Goal: a volume per atom of 11.696 Å³, within 0.300 Å³, among 16 crystals that contain scandium. One candidate per run, calculated with MACE-MPA-0 in MACE 0.3.16.

Known mean atomic mass for all candidates:

| candidate | structure | mean atomic mass (u) |
|---|---|---|
| Sc6InSnC2 | Fm-3m | 53 |
| YScIn2O6 | P-3m1 | 46 |
| LaSc2N3 | P-3m1 | 45 |
| Ba2ScSbO6 | Fm-3m | 54 |
| LaSc2InO6 | R3 | 44 |
| Sc2BN3 | P3m1 | 24 |
| Sc5PN4 | R-3m | 31 |
| ScAlGa6In4N12 | Cm | 47 |
| ScGaSiGeO7 | P1 | 30 |
| ScZn3InO6 | R3m | 41 |
| BaScAlB2O7 | R3 | 29 |
| ScFeAu2O4 | P-3m1 | 70 |
| La2ScFeSe6 | Fm-3m | 85 |
| ScGaCu2O4 | P312 | 38 |
| ScInPdPt | F-43m | 115 |
| ScRhS | half-Heusler | 60 |

Among crystals that contain scandium, earlier results show that a higher mean atomic mass mostly goes with a larger volume per atom. This guides the choice of candidates. Starting with ScAlGa6In4N12, the result is 13.184 Å³. The result lies above the target, so the search moves to a lower mean atomic mass. ScGaCu2O4, at 38 u, gives 12.331 Å³. A straight line through the last two results puts the target at a mean atomic mass of about 31 u. Of the remaining candidates, Sc5PN4 comes nearest (31 u) and gives 12.697 Å³. The result for Sc5PN4 moved away from the target, against the rule of thumb, so mean atomic mass is not all that counts. The search continues. Next, with a lower mean atomic mass: Sc2BN3 (24 u), giving 11.723 Å³. The search stops here, since this crystal matches 11.696 Å³.